I looked for one of 13 crystals of space group R3m that contain arsenic with a minimum optical phonon frequency of 44.32 cm⁻¹ within 2.00 cm⁻¹, calculating the candidates one by one with PET-MAD-S 1.6 in UPET.

Here are the volumes per atom of the candidates, as known from previous calculations:

```
candidate,volume per atom (Å³)
GaIn4As2N3,19.1
BeSnAs2,22.5
Al4Sb3As,27.8
AlIn3Sb3As,31.7
HgPtAs2,24.5
Al3B2AsP4,17.4
Al3GaInAs5,24.0
In2SbAs,31.6
ZnSiAsP,20.4
Al5B2As5P2,19.6
AlGa4As5,22.8
In5Sb2As2P,30.3
B4As2PN,11.3
```

Past results for crystals of space group R3m that contain arsenic show the volume per atom and minimum optical phonon frequency moving in opposite directions for the most part, with a larger volume per atom generally meaning a lower minimum optical phonon frequency. That shaped the order of the search.

1. In2SbAs was calculated first and gave a minimum optical phonon frequency of 38.70 cm⁻¹.
2. Being below the target, this pointed towards a smaller volume per atom, so I took In5Sb2As2P next, with a volume per atom of 30.3 Å³, and got 28.48 cm⁻¹.
3. With In5Sb2As2P the search went backwards, despite the rule of thumb, so the volume per atom evidently isn't everything. Being below the target, this pointed towards a smaller volume per atom, so I took Al4Sb3As next, with a volume per atom of 27.8 Å³, and got 43.60 cm⁻¹.

This crystal fits the target, so no further candidates needed checking.